A survey of crystals of two elements in search of a wanted band gap

We want to find, among 12 crystals of two elements, one whose band gap is 2.5 eV to within 0.3 eV. Each candidate is calculated in turn with HSE03 in VASP. Before these calculations, all structures were relaxed with PBEsol.

We already know the mean atomic mass of every candidate, as the table below shows.

```
candidate     structure  mean atomic mass (u)
CdSe           wurtzite                 95.69
PdAs2              Pa-3                 85.42
InN            wurtzite                 64.41
Na3P              Fm-3m                 24.99
PtSe          NiAs type                137.03
HgSe           wurtzite                139.78
SiO2              I-42d                 20.03
ZnSe           wurtzite                 72.18
TiO2               Pnma                 26.62
MgF2             rutile                 20.77
AgBr          rock salt                 93.89
Mg2Si      antifluorite                 25.56
```

Earlier results help here. Among crystals of two elements, those whose mean atomic mass is higher mostly have a band gap that is smaller, and this guides the choice.

1. We begin with PtSe, which gives 0.0 eV.
2. Being below the target, this points to a lower mean atomic mass, so we try AgBr at 93.89 u. It yields 1.8 eV.
3. A straight line through the last two results puts the target at a mean atomic mass of about 77.11 u. Of the remaining candidates, ZnSe comes nearest with 72.18 u, and it gives 2.4 eV.

The result agrees with 2.5 eV within the tolerance, so this is the crystal that was sought.